We want to find the strain along [001] under uniaxial stress at which the density of W3Mo2Si10 (C2/m) reaches 8.45 g/cm³, within 0.01 g/cm³. To answer this, we run PET-OMAD-S calculations in UPET 0.3.1. We are restricted here to a fixed set of settings, namely -1, -0.5, 0, +0.5 and +1 %.

We begin at 0 %, which gives 8.50 g/cm³. The result is too high. Physics helps with the next choice here: stretching a crystal usually lowers its density. Following this, we move to +0.5 %, which gives 8.48 g/cm³. If we draw a straight line through the last two results, it meets the target near +1.25 %. We therefore run at +1 %, the closest available setting, and obtain 8.45 g/cm³. With this, the target of 8.45 g/cm³ is met within the tolerance, and we stop.